For LiPN2 (I-42d), the question is which strain along [100] under uniaxial stress yields a volume per atom of 9.25 Å³ within 0.01 Å³. Calculations with PBEsol, carried out in Quantum ESPRESSO, provide the answer. Calculations are available only at the following settings: -1, 0, +1 and +2 %.

A first calculation at 0 % gives a value of 9.29 Å³.

The current value is too high, and the physics offers a clear guide here: stretching a crystal usually gives it more volume. Following this, the search turns to -1 %, where the value is 9.25 Å³. That result is close enough to the target, so no further runs are needed. In total the search took two runs.